This search looks for the biaxial strain in the (0001) plane at which Ti (hcp) has a volume per atom of 17.81 Å³, within 0.02 Å³. Each run uses PET-MAD-S 1.6 in UPET. Runs are available only at 0, +0.5, +1 and +1.5 %.

The first setting is 0 %. It gives 17.45 Å³.

So far the result is too low. Because stretching a crystal usually gives it more volume, the search moved to +1 %. That run gave 17.69 Å³.

A straight line through the last two results meets the target near +1.50 %. The run at +1.5 % gives 17.81 Å³.

The search finished after three runs. The last result is within the tolerance.